The search covers 11 crystals that contain yttrium. Target: a volume per atom of 20.205 Å³, within 0.500 Å³. Each run is one SevenNet-0 calculation in SevenNet 0.13.0 for one candidate. Each candidate has a known mean atomic mass, as follows:

```
candidate,mean atomic mass (u)
YMg2 (P6_3/mmc),45.84
Y2ScClO4 (P4/mmm),40.28
YSc2N3 (Immm),36.81
Y2HfTiC8 (Pmmm),41.69
Y2Si2O7 (C2/m),31.45
YBi2 (Cmce),168.96
Y2HfGeO7 (Cm),49.18
Y3TaO7 (C222_1),50.88
LaYO3 (R-3c),55.16
YSc3ZrHfO10 (Cm),40.84
YIr (CsCl type),140.56
```

Earlier results for crystals that contain yttrium show that a higher mean atomic mass mostly goes with a larger volume per atom. This guides the choice.

The first candidate is Y2HfTiC8. Its volume per atom comes out at 9.982 Å³. Below the target. Next candidate: YIr, with a higher mean atomic mass of 140.56 u. Result: 20.313 Å³. That matches the target. The search stops here.